Our question is this: which thickness of a film with (010) faces brings the mean nearest-neighbour distance of Ta3CN2 (Amm2) to 2.0743 Å, to within 0.0020 Å? To find out, we run calculations with MACE-MPA-0 in MACE. We can only run the calculations at the following settings: 4.6, 9.2, 13.7 and 18.3 Å. Values in between are not available.

For a start, we try 4.6 Å, which gives 2.0304 Å. Here is what we know so far: the first run used the end of the range, and its value is too low. The remaining settings all lie on one side of it. Trying 9.2 Å next, we get 2.0534 Å. That was the right direction, but we are still short of the target. Going on to 18.3 Å gives 2.0732 Å. That is close enough to the target of 2.0743 Å, so the search stops here after three runs.